Among 9 crystals that contain indium, one with a formation energy of −0.2097 eV/atom, within 0.0400 eV/atom, is sought. Calculations with PBEsol in the unnamed plane-wave code are run one candidate at a time.

The volume per atom of every candidate is known from earlier calculations. We list them below.

| candidate | volume per atom (Å³) |
|---|---|
| In2Co6CN (Fm-3m) | 10.9 |
| InBPN (R3m) | 13.7 |
| InBiSbAs (R3m) | 26.9 |
| InSbAsP (Pmm2) | 22.4 |
| Ga2InSb2N (P3m1) | 24.2 |
| Al2GaInN4 (Aem2) | 11.8 |
| GaIn4Sb2P3 (Cm) | 27.5 |
| YAlInN3 (P3m1) | 11.7 |
| ScInN2 (Fd-3m) | 11.9 |

Among crystals that contain indium, a larger volume per atom mostly goes with a higher formation energy. This follows from earlier results and guides the search. The search begins with Ga2InSb2N. Its formation energy is 0.2946 eV/atom. Since the value is too high, we move to a smaller volume per atom. The candidate is InBPN (13.7 Å³), which gives −0.2119 eV/atom. This crystal meets the target. The search took two runs.